Calculations with PBEsol in GPAW 26.7.0 are used to find the biaxial strain in the (0001) plane at which Ti (hcp) has a mean nearest-neighbour distance of 2.830 Å, to within 0.001 Å. Calculations are available for 0, +0.8, +1.6 and +2.4 % only.

Starting at 0 %, a value of 2.838 Å is obtained. A value that is too high was obtained in the first run, which used the extreme setting. Only one side is therefore left, and +0.8 % is run next, giving 2.833 Å. A straight line through the last two runs reaches the target at about +1.28 %. The nearest available setting, +1.6 %, gives 2.829 Å. This result lies within the tolerance, so no further runs are made.